The question is this. At what strain along [001] under uniaxial stress does the band gap of SiGe3O8 (C2/m) reach 4.402 eV, within 0.006 eV? We answer it with HSE06@PBE calculations in GPAW 26.7.0. Before these calculations, each crystal structure had been relaxed with r2SCAN. Calculations can be run at -2.4, -1.6, -0.8 and 0 %, and at no other setting.

To begin, we take 0 %. This yields 4.288 eV. The first setting was the outermost one available. Its value was too low. So the remaining choices all lie on one side. We try -0.8 % next and obtain 4.316 eV. The value moved towards the target but did not reach it. So we carry on to -2.4 %. It gives 4.402 eV. The result falls within the tolerance. No further runs are needed.